## Search over biaxial strain in the (010) plane for a target volume per atom in Ti2NbWO8 (P2/m)

Using Quantum ESPRESSO 7.5 with PBEsol, we locate the biaxial strain in the (010) plane at which Ti2NbWO8 (P2/m) reaches a volume per atom of 11.155 Å³ to within 0.020 Å³. The available settings are limited to -2, -1, 0, +1 and +2 %.

The search begins at 0 %, which gives 10.873 Å³. The current value is too low. Since stretching a crystal usually gives it more volume, the next run uses +1 % and gives 11.004 Å³. A straight line through the last two runs reaches the target at about +2.2 %. The nearest available setting is +2 %, which gives 11.143 Å³. This lies within the tolerance of the target, and the search ends here.